This section looks for the biaxial strain in the (0001) plane at which the Fermi velocity of ZrHfCN (R3m) comes to 8.649 ×10⁵ m/s (to within 0.006 ×10⁵ m/s). The calculations use PBE in CP2K 2026.2. All structures had first been relaxed with PBEsol, and the calculations were then done on them. A run may be requested at -2.4, -1.6, -0.8 and 0 %, but not at any other setting.

A first calculation at 0 % yields 8.703 ×10⁵ m/s.
With the first setting already at the limit of the range and its result too high, every remaining candidate lies on one side. Next in line is -0.8 %, with a result of 8.699 ×10⁵ m/s.
The last step went the right way but not far enough, so the next run is at -1.6 %, further on. It gives 8.648 ×10⁵ m/s.
Since this is close enough to 8.649 ×10⁵ m/s, the search ends at this point.